**Selecting from crystals of four elements a crystal with a wanted maximum zone-centre phonon frequency without LO shift**

Among 13 crystals of four elements, we seek a maximum zone-centre phonon frequency without LO shift of 264 cm⁻¹, within 40 cm⁻¹. Each trial is one SevenNet-l3i5+D3(BJ) calculation in SevenNet. From earlier calculations, the candidates have the following values of volume per atom.

| candidate | structure | volume per atom (Å³) |
|---|---|---|
| GaCu2BSe4 | I-4 | 19.075 |
| Sc2AlGaSe6 | Cm | 22.700 |
| Cd3HgSe2S2 | P3m1 | 27.210 |
| La2Lu2N3F3 | Pm | 15.525 |
| HfSiSn2O8 | Cmm2 | 11.232 |
| Al5SbAs2P2 | Imm2 | 22.858 |
| YScTa2O8 | P2 | 12.310 |
| Cd4SiGeO8 | P2/m | 11.444 |
| CeCuSiH | P-3m1 | 14.879 |
| W2Mo2SeS7 | P3m1 | 17.714 |
| LaYSc2O6 | R32 | 12.927 |
| YSc2In2N5 | C2/m | 12.516 |
| InAgH4O4 | P2/m | 10.140 |

Use the trend found earlier for crystals of four elements: a larger volume per atom mostly means a lower maximum zone-centre phonon frequency without LO shift. The search begins with Al5SbAs2P2, giving 414 cm⁻¹. The result is above the target, so we move to a larger volume per atom and take Cd3HgSe2S2, at 27.210 Å³. Result: 277 cm⁻¹. Its value matches 264 cm⁻¹ within the tolerance, so this is the crystal looked for.